### Choice of pressure for a target minimum direct gap of AlGa2N3 (P3m1)

The minimum direct gap of AlGa2N3 (P3m1) should reach 3.607 eV, within 0.020 eV. The pressure needed for this is found by HSE06@PBE calculations in GPAW. The crystal structures were relaxed beforehand with PBE. Calculations are available only at 0, 3, 6 and 12 GPa.

We start at 0 GPa and obtain 3.435 eV. With the value of the first run too low at the extreme setting, the search can proceed in one direction only. It continues with 3 GPa, giving 3.562 eV. The step was too small. Going further, to 12 GPa, gives 3.900 eV. With the target bracketed by 3 GPa and 12 GPa, the run at 6 GPa gives 3.681 eV. The target of 3.607 eV lies between the results for 3 GPa and 6 GPa, which are neighbouring settings, yet neither result is within tolerance. The search ends without a match. The nearest result, 3.562 eV, comes from 3 GPa. Linear interpolation places the target at about 4.1 GPa.